Among 10 sheets that contain tungsten, the search looks for one with an effective electron mass of 0.52 mₑ (within 0.01 mₑ). Each candidate is calculated separately with r2SCAN in VASP 6.6.1. Listed below is the band gap for each candidate, known from calculations carried out earlier.

```
candidate     band gap (eV)
W2MoSe2S4             1.749
W3MoTe2Se6            1.439
WMo3Te2Se6            1.393
W2TeS3                1.619
W2MoTe2Se2S2          1.489
WMoTe2Se2             1.364
W3MoSe6S2             1.629
W2Mo2Te4SeS3          1.220
W2MoTe3Se2S           1.338
W2MoTeSe2S3           1.604
```

Among sheets that contain tungsten, earlier results suggest that the effective electron mass mostly falls as the band gap rises. The search uses this to choose the next candidate.

1. For the first candidate, WMo3Te2Se6, the calculation gives 0.50 mₑ.
2. That is below the target. The next candidate therefore has a smaller band gap: W2MoTe3Se2S, at 1.338 eV, which gives 0.44 mₑ.
3. The result for W2MoTe3Se2S moved away from the target, against the rule of thumb. So the band gap is not all that counts, and the search continues. To bring the result up, the search picks a crystal with a smaller band gap: W2Mo2Te4SeS3 (1.220 eV). It gives 0.53 mₑ.

This crystal meets the target of 0.52 mₑ, which ends the search.